**Finding the share of Ga replaced by Al that gives ZnGaTlO4 (R3m) a chosen band gap**

Calculations with PBE in VASP seek the share of Ga replaced by Al at which the band gap of ZnGaTlO4 (R3m) equals 0.409 eV, within 0.030 eV. Calculations are available only at 0, 33.3, 66.7 and 100 %.

The first run is made at 33.3 %. The result is 0.496 eV. This exceeds the target. A second run is needed to find the direction. At 100 %, the value is 0.838 eV.

The last run moved further from the target. The search turns to 0 %. This yields 0.326 eV. The results for 0 % and 33.3 % lie on either side of the target of 0.409 eV. These two settings are neighbours, so no setting between them is available. Neither result is within the tolerance. The nearer one is 0 %, at 0.326 eV. A straight line between them gives about 16 %.